**Selecting a crystal by density of states near the Fermi level from among crystals of space group P4/mmm that contain nickel**

This workflow searches 13 crystals of space group P4/mmm that contain nickel for a density of states near the Fermi level of 0.613 states/eV per atom, accepting results within 0.030 states/eV per atom. Each candidate is calculated in turn with r2SCAN in VASP. The geometries used here were obtained from an earlier relaxation with PBE. The candidates, with their known values of mean atomic mass, are as follows.

```
candidate  mean atomic mass (u)
CoNiSi4                    38.3
Fe2NiRu                    67.9
Al5Ni2Cu3                  44.3
LiNiO2                     24.4
ZnNi                       62.0
NiAuSi4                    61.3
Ba2VNiO6                   48.0
Ni3Pd                      70.6
MnAlInNi                   63.9
AlGaNi2                    53.5
Al2CoNi                    42.9
AlInNi2                    64.8
AlTlNi2                    87.2
```

In earlier results for crystals of space group P4/mmm that contain nickel, crystals whose mean atomic mass is higher mostly have a density of states near the Fermi level that is higher as well. This trend steers the search.

We begin with AlInNi2, which gives 0.429 states/eV per atom. The last result is short of the target, so the search moves to Ni3Pd, which has a higher mean atomic mass (70.6 u). It returns 1.343 states/eV per atom. Drawing a straight line through the two most recent results points to a mean atomic mass near 66.0 u. We therefore try Fe2NiRu (67.9 u) and obtain 0.945 states/eV per atom. The search ends here without a match. On the basis of the results so far and the rule guiding the search, the wanted crystal should have a mean atomic mass between 64.8 u and 67.9 u, but none of the candidates not yet calculated falls in that range. The closest result was that of AlInNi2, at 0.429 states/eV per atom.